The question is which biaxial strain in the (0001) plane brings the maximum zone-centre phonon frequency without LO shift of KCaCO3F (P-6m2) to 1483.83 cm⁻¹, within 2.00 cm⁻¹. Each run uses PBEsol in VASP 6.6.1. Available settings for runs: -3.6, -2.4, -1.2 and 0 %, and none in between.

A first calculation at 0 % yields 1462.22 cm⁻¹. The first run sat at the edge of the settings and fell short. Only one side is left to try. −2.4 % comes next and yields 1484.39 cm⁻¹. This is within tolerance of the target, 1483.83 cm⁻¹, and the search ends after two runs. Between runs, interpolation places exactly 1483.83 cm⁻¹ near −2.34 %.